The task is to find, among 10 crystals of two elements, one whose maximum zone-centre phonon frequency without LO shift is 235.60 cm⁻¹ within 20.00 cm⁻¹. The maximum zone-centre phonon frequency without LO shift comes from PBE+D3(BJ) calculations in SIESTA, run for one candidate at a time. Earlier calculations give the volume per atom for every candidate, listed below.

| candidate | volume per atom (Å³) |
|---|---|
| SiSe2 (P6_222) | 31.91 |
| La2O3 (P-3m1) | 16.37 |
| SnO2 (P4_2/mnm) | 12.79 |
| SiO2 (P6_222) | 13.85 |
| SbBr3 (C2/m) | 33.46 |
| InSe (R3m) | 29.79 |
| Sn3N4 (P6_3/m) | 17.20 |
| GaAs (wurtzite) | 23.40 |
| GaAs (zinc blende) | 23.42 |
| BaS (rock salt) | 32.49 |

For crystals of two elements, earlier results link a larger volume per atom to a lower maximum zone-centre phonon frequency without LO shift in most cases. This is used to pick the next candidate.

The search begins with La2O3, which gives 438.80 cm⁻¹. The last result lies above the target. Going to a larger volume per atom, the choice is GaAs (wurtzite) with 23.40 Å³, giving 269.76 cm⁻¹. From the last two results, the linear estimate is a volume per atom of about 24.82 Å³. Among those left, GaAs (zinc blende) is nearest with 23.42 Å³. It gives 269.23 cm⁻¹. That is too high, so the next pick has a larger volume per atom: InSe, with 29.79 Å³. It gives 228.00 cm⁻¹. That result is within the tolerance of the target, so this is the crystal the search was after.